The question is at which pressure the mean nearest-neighbour distance of CrB (I4_1/amd) reaches 1.9438 Å, within 0.0010 Å. It is answered by PBEsol calculations in VASP 6.6.1. Only the settings 0, 5, 10 and 15 GPa can be used for the runs.

The search is started at 0 GPa, where 1.9532 Å results.

Because pressure usually brings the atoms closer together, a value that is too high indicates on which side the next setting should lie. The setting 5 GPa was taken and yielded 1.9440 Å. This result is accepted, as it falls within the tolerance of the target. The search required two runs.